The question is which of 10 crystals of space group P-6m2 that contain carbon has an elastic constant C33 of 592.30 GPa, within 20.00 GPa. We calculate the elastic constant C33 one candidate at a time with PBEsol in the unnamed plane-wave code. From earlier calculations, the candidates have the following values of volume per atom:

| candidate | volume per atom (Å³) |
|---|---|
| V2W3C5 | 9.8 |
| Ta2WCN2 | 10.6 |
| W2SiC | 12.4 |
| Mo2GeC | 12.7 |
| TaNbCN | 11.0 |
| ZrAlWC | 14.7 |
| ScIn3C3 | 17.5 |
| TiAlWC | 13.2 |
| TiNb2CN2 | 10.5 |
| HfAlWC | 14.4 |

Within crystals of space group P-6m2 that contain carbon, the elastic constant C33 is mostly lower when the volume per atom is larger, based on earlier results. We lean on that here.

Our first run is on ZrAlWC, which gives 285.63 GPa.

Since the value is too low, we try W2SiC, which has a smaller volume per atom of 12.4 Å³. Result: 594.43 GPa.

This crystal fits the requirement, which wraps up the search after two runs.